## Finding the biaxial strain in the (11-20) plane that gives In5As3P2 (R3m) a chosen in-plane stress

Here the task is to find the biaxial strain in the (11-20) plane that brings the in-plane stress of In5As3P2 (R3m) to 1.66 GPa, with a tolerance of 0.20 GPa. The runs are done with PET-OMAD-S in UPET. For this question I work with the settings -1.5, -0.75, +0.75 and +1.5 % only, because those are the ones at which a run can be done.

At -1.5 % I obtain -1.67 GPa. So far the result is too low, and I know that more stretching needs more tensile stress. That points me to +0.75 %. It gives 0.81 GPa. From a straight line through the two latest points I estimate about +1.52 %. So I run at +1.5 %, the nearest setting available, and find 1.61 GPa. That is within the tolerance, so I stop here.